# Searching crystals of space group R3m that contain arsenic for a target mean nearest-neighbour distance

To identify which of 15 crystals of space group R3m that contain arsenic has a mean nearest-neighbour distance of 2.475 Å within 0.010 Å, we calculate the candidates one at a time with r2SCAN+D4 in the unnamed code.

The table below lists the mean atomic mass of each candidate, which is known beforehand.

| candidate | mean atomic mass (u) |
|---|---|
| Cu3AsSe3S | 66.8 |
| In5SbAsP3 | 86.4 |
| Al5As2P3 | 37.8 |
| Al3In2As3P2 | 59.7 |
| Ga5SbAsP3 | 63.8 |
| Al4SbAs2P | 51.3 |
| Ga5As2P3 | 59.1 |
| AgBiAsI | 129.7 |
| Al2Ga3BiAs4 | 77.2 |
| Al2Ga3As4P | 59.4 |
| In7As6P | 91.7 |
| Al4GaAsP4 | 37.6 |
| AlGa3As2P2 | 56.0 |
| In5As2P3 | 81.7 |
| Ga7As6P | 69.2 |

The choice follows a trend from earlier results for crystals of space group R3m that contain arsenic: those with a higher mean atomic mass mostly show a larger mean nearest-neighbour distance.

A first calculation for AlGa3As2P2 gives 2.383 Å. To bring the value up, we select Ga7As6P, whose mean atomic mass of 69.2 u is higher, and obtain 2.421 Å. A linear estimate from the last two points suggests a mean atomic mass near 88.0 u. The closest remaining candidate is In5SbAsP3, at 86.4 u, giving 2.590 Å. The last two results place the target at a mean atomic mass of about 74.7 u on a straight line. Nearest among the remaining crystals is Al2Ga3BiAs4 (77.2 u), which gave 2.472 Å. This crystal meets the requirement, and no further candidates need checking.